Matching a wanted shear modulus across crystals that contain barium

Using MACE 0.3.16 with MACE-MPA-0, the workflow calculates the shear modulus of 12 crystals that contain barium one by one until it finds a value of 71.8 GPa, within 3.0 GPa. The following table gives the formation energy of the candidates, taken from calculations made earlier.

```
candidate             formation energy (eV/atom)
BaNb2PbO6 (Fm-3m)                         -2.484
Ba3Zr2PbO9 (P-3m1)                        -2.869
Ba3ZrRu2O9 (P4/mmm)                       -2.361
Ba3ZrHfSnO9 (Amm2)                        -3.083
Ba3P (P6_3/mcm)                           -0.574
BaSr2Hf3O9 (P4/mmm)                       -3.524
KBaHfNbO6 (F-43m)                         -3.075
KBaFe4As4 (C2/m)                          -0.404
Ba2Zr3PbO9 (P4/mmm)                       -3.100
BaCaAl7Ga (P2)                            -0.226
Ba4Sn5PbO15 (P4/mmm)                      -2.164
BaYAg2O5 (P4/mmm)                         -1.651
```

In earlier results for crystals that contain barium, crystals whose formation energy is higher mostly have a shear modulus that is lower, which serves as a guide for the selection.

The search starts with Ba3ZrHfSnO9, and the calculation gives 87.5 GPa. This is too high, so the next candidate should have a higher formation energy. The choice is BaNb2PbO6, whose formation energy is -2.484 eV/atom, and it gives 56.5 GPa. Following a straight line through the previous two results, the target should lie at a formation energy near -2.780 eV/atom. Of the crystals not yet calculated, Ba3Zr2PbO9 (-2.869 eV/atom) is closest, giving 71.8 GPa. The result matches the target of 71.8 GPa within the tolerance, so the search stops with this crystal.